We look for a crystal with a longitudinal speed of sound of 5.52 km/s, allowing 0.09 km/s. There are 11 candidates, all crystals that contain manganese. The calculations use MACE-MPA-0 in MACE 0.3.16, one candidate at a time.

Earlier calculations give the volume per atom of each candidate. The table lists them.

| candidate | structure | volume per atom (Å³) |
|---|---|---|
| Mn2Fe2CoNiPt2 | Pm | 12.996 |
| YMn6Ge5Sn | P-6m2 | 15.255 |
| MnCu3 | Pmmm | 12.609 |
| MnCo2Ni4PtB8 | Cm | 8.304 |
| Mn3Zn2Au | Cmmm | 14.719 |
| Mn2Fe3Ni5 | P2/m | 11.578 |
| MnCoGe2 | C2/m | 13.642 |
| MnZn4Ni3 | P4/mmm | 12.442 |
| MnW3 | R-3m | 15.219 |
| Mn3Si | Pm-3n | 11.121 |
| Mn2CdSe2S | Imm2 | 26.375 |

Earlier results for crystals that contain manganese help here. In these, the longitudinal speed of sound is mostly lower when the volume per atom is larger. We begin with MnZn4Ni3 and get 5.00 km/s. The result is below the target. We pick a crystal with a smaller volume per atom. This is MnCo2Ni4PtB8, at 8.304 Å³. It gives 6.46 km/s. A linear estimate from the last two results gives a volume per atom of about 10.968 Å³. The closest remaining candidate is Mn3Si (11.121 Å³). Its result is 6.43 km/s. That is too high. So a crystal with a larger volume per atom is next: Mn2Fe3Ni5, with 11.578 Å³. It gives 5.67 km/s. Result: no crystal found. The runs so far and the search rule place the volume per atom between 11.578 Å³ and 12.442 Å³. No untried candidate lies in that range. The closest value came from Mn2Fe3Ni5, with 5.67 km/s.